This search looks for the shear strain between [001] and [110] that gives SrSe (rock salt) a band gap of 1.981 eV, to within 0.008 eV. Each run is a PBE calculation in FLEUR. The calculations used structures relaxed beforehand with PBEsol. The possible settings are 0, +2.25, +4.5 and +6.75 %. Values between them were not calculated.

The search starts at 0 %. This gives 2.148 eV. A result that is too high at an extreme setting leaves settings on one side only. The search therefore continued with +4.5 %. This run gave 2.044 eV. By a linear estimate, the target lies at about +7.2 %. The run is made at +6.75 %, the nearest possible setting. It yields 1.985 eV. This is close enough to the target. The search took three runs in all.